The task is to find, among 11 crystals of space group Cmc2_1, one with a band gap of 1.9 eV ± 0.1 eV. The candidates are calculated one after another with r2SCAN in GPAW. For all candidates the mean atomic mass is known in advance:

```
candidate  mean atomic mass (u)
Mg2CdSe2S                    59
ZrGeTe4                     112
Na2SiO3                      20
Na2GeS3                      36
RbKTe3                      101
HfSi2C3                      45
Ge3N2O3                      37
ZrTa3Si4                     93
Ge2N2O                       38
TaMo3As4                     96
WAs2                        111
```

For crystals of space group Cmc2_1, earlier results suggest that a higher mean atomic mass usually comes with a smaller band gap, so the choice follows that trend.

For HfSi2C3, chosen first, the result is 0.5 eV. The result is below the target. The next candidate should have a lower mean atomic mass, and Na2SiO3 (mean atomic mass 20 u) gives 4.7 eV. Joining the last two results by a straight line gives a mean atomic mass of about 37 u for the target. Among those left, Ge3N2O3 is closest, at 37 u, and it gives 1.9 eV. Its result lies within the tolerance, so this is the crystal that was looked for.